# Finding the strain along [11-20] under uniaxial stress that gives Si5GeSn2 (P3m1) the uniaxial stress we want

We want the strain along [11-20] under uniaxial stress at which the uniaxial stress of Si5GeSn2 (P3m1) reaches 0.708 GPa, within 0.070 GPa, and we find it with GFN1-xTB calculations in tblite. The settings we can actually compute are -1, -0.5, +0.5 and +1 %, and that is the full list.

We start at +0.5 % and get 0.351 GPa. Right now we are too low. Here the physics helps: more stretching needs more tensile stress. That points us to +1 %, which gives 0.692 GPa. That is within the tolerance, so we stop here after two runs.